# Searching films with (010) faces for a set ionisation energy

Of 12 films with (010) faces, we looked for one with an ionisation energy of 5.581 eV to within 0.100 eV, calculating the ionisation energy with RPBE in VASP for one candidate at a time. The geometries used here came from an earlier relaxation with PBE. Values of band gap for all candidates were already available from earlier calculations:

| candidate | crystal structure | film | band gap (eV) |
|---|---|---|---|
| Sc4AlInN6(010) | Cmmm | 13.4 Å | 0.5 |
| TiO2(010) | Pnma | 5.7 Å | 3.4 |
| SiGe2C3(010) | Cm | 9.6 Å | 0.2 |
| Pb5SeS4(010) | C2/m | 8.6 Å | 1.4 |
| LiBC5(010) | Amm2 | 11.5 Å | 0.3 |
| Zn2Cd2Hg2Te3Se3(010) | – | 9 Å, Se at the surface | 0.9 |
| Na2Bi2TeS3(010) | Cm | 10.4 Å | 1.0 |
| AlGaInAs3(010) | Imm2 | 10.4 Å | 0.9 |
| AlIn2AsP2(010) | Imm2 | 12.4 Å | 1.3 |
| ZrHfO4(010) | Pc | 5.3 Å | 4.0 |
| Si3Ge(010) | P2_1/m | 3.9 Å, H-capped | 2.9 |
| ZnCd2Se2S(010) | Cm | 8.4 Å | 1.7 |

Among films with (010) faces, earlier results had shown that the ionisation energy was mostly higher where the band gap was larger. We used this to pick candidates.

The first candidate was Pb5SeS4(010), with an ionisation energy of 4.559 eV. To bring the value up, we picked Si3Ge(010), with a larger band gap of 2.9 eV, and obtained 5.528 eV. This was the crystal being looked for, and the search ended there.